Search among 16 crystals that contain platinum for a maximum atomic spin moment of 2.266 μB (tolerance 0.100 μB). Each candidate run separately, PBEsol in FLEUR.

Earlier calculations give the following density of states near the Fermi level for the candidates.

\begin{tabular}{lr}
\hline
candidate & DOS within 0.2 eV of the Fermi level (states/eV per atom) \\
\hline
Fe2Ni2PdPt3 (Pmm2) & 0.888 \\
CoNiPt2 (I-4m2) & 1.199 \\
MnNiPdPt (Pmmm) & 0.952 \\
Fe2CoPt (P-6m2) & 1.081 \\
Mn2Ni3Pt3 (P4mm) & 1.026 \\
Co2PdPt3Si3 (Amm2) & 0.714 \\
Co7Pt (Fm-3m) & 1.163 \\
Pt2Re2SnSb (R3m) & 1.075 \\
MnGaNiPt (F-43m) & 0.619 \\
NiPdPt (P3m1) & 1.578 \\
Co2NiPt4Ir (P4/mmm) & 1.554 \\
CoNiPt2 (R-3m) & 1.125 \\
FePt2 (I4/mmm) & 0.740 \\
MnCoNi3Pt3 (P-4m2) & 1.068 \\
Fe2Ni3Pt3 (P4mm) & 0.890 \\
Nb2FePt3 (R-3m) & 1.279 \\
\hline
\end{tabular}

Guide for the search: in earlier results for crystals that contain platinum, maximum atomic spin moment mostly falls as density of states near the Fermi level rises, a higher density of states near the Fermi level going with a smaller maximum atomic spin moment.

1. Run 1, Mn2Ni3Pt3: maximum atomic spin moment 3.408 μB.
2. Above target. The next candidate, Nb2FePt3, has a higher density of states near the Fermi level of 1.279 states/eV per atom and returns 2.313 μB.

That meets the target of 2.266 μB, so this crystal is the one looked for. Stopped after two runs.